### Screening films with (11-20) faces that contain phosphorus by ionisation energy

The task: find, among 14 films with (11-20) faces that contain phosphorus, a crystal whose ionisation energy equals 5.05 eV to within 0.03 eV. PBEsol calculations in VASP 6.6.1 handle one candidate at a time.

For each candidate, the table gives the band gap known from earlier calculations.

```
candidate,crystal structure,film,band gap (eV)
Al2GaIn2P5(11-20),R3m,8.0 Å,1.3
Ba2Ag2BiP(11-20),P-6m2,4.7 Å,0.6
Ga5As4P(11-20),R3m,7.9 Å,0.9
AlGa4P2N3(11-20),R3m,3.4 Å,2.3
AlInP2(11-20),R3m,6.0 Å,0.6
Al2In3As3P2(11-20),R3m,8.3 Å,1.2
Al2PN(11-20),R3m,8.6 Å,0.6
Ga3As2P(11-20),P3m1,9.9 Å,0.7
Ga4SbAsP2(11-20),R3m,10.0 Å,0.6
AlGa2Sb2P(11-20),P3m1,8.4 Å,0.7
Hg2PBr(11-20),R3m,6.4 Å,1.7
Al2GaAs2P(11-20),P3m1,7.9 Å,1.1
AlGa2In2P5(11-20),R3m,4.0 Å,1.9
Al5As2P3(11-20),R3m,7.9 Å,1.2
```

For films with (11-20) faces that contain phosphorus, earlier results link a larger band gap mostly to a higher ionisation energy. We pick candidates with this in mind.

A first calculation for AlGa2In2P5(11-20) yields 5.60 eV. Since the value is too high, we choose Al2In3As3P2(11-20), with a smaller band gap of 1.2 eV, and obtain 5.28 eV. Too high, so we turn to a smaller band gap and pick Al2GaAs2P(11-20) (1.1 eV). The result is 5.35 eV. Al2GaAs2P(11-20) goes against the rule of thumb and moves away from the target. The band gap alone does not decide, and we go on. Since the value is too high, we choose Ga5As4P(11-20), with a smaller band gap of 0.9 eV, and obtain 5.03 eV. That matches the target 5.05 eV within the tolerance, and the search stops at this crystal after four runs.